Which of 11 crystals of space group Imm2 comes to a volume per atom of 23.514 Å³, within 0.600 Å³? Calculations with MACE-MPA-0 in MACE, made one candidate at a time, answer this.

The following table gives the known mean atomic mass for every candidate.

| candidate | mean atomic mass (u) |
|---|---|
| AlGa2P3 | 43.23 |
| Nb2AsP | 72.93 |
| Hf2Ti3C2N3 | 56.66 |
| Al2BSbAs2 | 56.06 |
| Ga6InSb7 | 98.96 |
| Sn2Pb4P2O13 | 63.63 |
| ScAlBi2O6 | 58.59 |
| AlGa3InAs5 | 72.56 |
| MnCrTe2 | 90.53 |
| VSi4C5 | 22.33 |
| EuGd2O3 | 85.74 |

In earlier results for crystals of space group Imm2, those with a higher mean atomic mass mostly had a larger volume per atom. I relied on this when choosing the next candidate.

A first calculation for ScAlBi2O6 gave 13.167 Å³. To bring the value up, I chose Ga6InSb7, whose mean atomic mass is higher at 98.96 u. Its result was 30.660 Å³. A straight line through the last two results put the target at a mean atomic mass of about 82.47 u. Of the remaining candidates, EuGd2O3 came nearest (85.74 u) and gave 19.845 Å³. I estimated the required mean atomic mass at about 90.22 u with a straight line through the last two points. MnCrTe2, at 90.53 u, was the closest match left and gave 23.383 Å³. That places the crystal within the tolerance, and the search among the candidates ended there.